Calculations with PET-MAD-S 1.6 in UPET are used to determine the strain along [110] under uniaxial stress at which Ga5CuSe8 (P-42m) attains a density of 5.274 g/cm³, to within 0.006 g/cm³. At our disposal are runs at the settings -3.6, -2.4, -1.2 and 0 % and at no others, and it is within this set that the answer has to be found.

A first calculation at 0 % yields 5.162 g/cm³. It is known that stretching a crystal usually lowers its density. With the current value too low, this fixes the side on which the search must continue, and the run with -1.2 % returned 5.201 g/cm³.

A linear estimate from the last two results places the target at about -3.4 %, so the next run is made at -3.6 %, the closest setting available, and gives 5.276 g/cm³. This meets the target: at -3.6 % the result is 5.276 g/cm³, after three runs in all.

For reference, the table below lists every run discussed so far, arranged in the sequence in which each was made.

| strain (%) | density (g/cm³) |
|---|---|
| 0 | 5.162 |
| -1.2 | 5.201 |
| -3.6 | 5.276 |